Determination of the pressure at which CrPCl (P-6m2) attains a specified volume per atom

The aim is a volume per atom of 17.495 Å³ (tolerance 0.100 Å³) for CrPCl (P-6m2), to be reached by adjusting the pressure. All runs are carried out with VASP 6.6.1 at the rev-vdW-DF2 level. No settings other than 0, 2, 4 and 6 GPa are available for runs.

The initial run is carried out at 0 GPa and gives 20.131 Å³. Because pressure lowers the volume per atom, a value that is too high indicates on which side the search should continue. Accordingly, 2 GPa is tried next, and 19.013 Å³ is obtained.

The last two runs, joined by a straight line, put the target at roughly 4.7 GPa. The run is made at 4 GPa, the nearest available setting, and gives 18.153 Å³. A linear estimate from the last two results places the target near 5.5 GPa. The closest setting available is 6 GPa, which yields 17.529 Å³. With this result inside the tolerance, the search is complete after four runs.